Tuning the band gap of CdS (zinc blende) by isotropic strain

We want to find the isotropic strain at which CdS (zinc blende) has a band gap of 0.83 eV, within 0.01 eV. The runs are done with PBEsol, using the unnamed plane-wave code. The calculations are limited to a fixed set of settings, namely -3, -2.5, -2, -1.5, -1, -0.5, 0, +0.5, +1, +1.5, +2, +2.5 and +3 %, and no values in between are available.

A first run at 0 % yields 1.01 eV.

We are too high, but one run does not show which direction lowers the value. A second run at -3 % gives 1.19 eV.

A straight line through the last two runs reaches the target at about +3.00 %. The nearest available setting is +3 %, and it gives 0.83 eV.

This result is within the tolerance, so the search is finished.

For reference, all of these runs are collected here in the order they were carried out.

```
strain (%)  band gap (eV)
0                    1.01
-3                   1.19
3                    0.83
```